The task is to find the biaxial strain in the (100) plane at which ZrHfTiN3 (I4mm) has a density of 8.911 g/cm³, within 0.010 g/cm³. The runs use PBEsol in VASP 6.6.1. Runs can be done only at 0, +0.75, +1.5 and +2.25 %.

Starting at 0 %, the result is 9.091 g/cm³. Next step: +0.75 %, chosen because the value is too high and stretching a crystal usually lowers its density. This run gives 9.002 g/cm³.

From the last two runs, a linear estimate gives about +1.52 %. Of the settings available, +1.5 % is nearest: 8.914 g/cm³. The search therefore ends here, after three runs, with a result close enough to 8.911 g/cm³.